## Finding the strain along [100] under uniaxial stress at which In2Si2O7 (C2/m) reaches a set transverse strain

For In2Si2O7 (C2/m), the transverse strain depends on the strain along [100] under uniaxial stress. Runs with PET-OMat-S in UPET 0.3.1 find the strain along [100] under uniaxial stress that gives −0.7 %, within 0.1 %. Only the settings -2.4, -1.2, +1.2 and +2.4 % can be computed.

First run at +1.2 %. Result: −0.4 %.

Result so far: too high. From physics, a crystal that is stretched in one direction usually shrinks across it. The search therefore continues with +2.4 %, which gives −0.7 %. This is close enough. The search stops.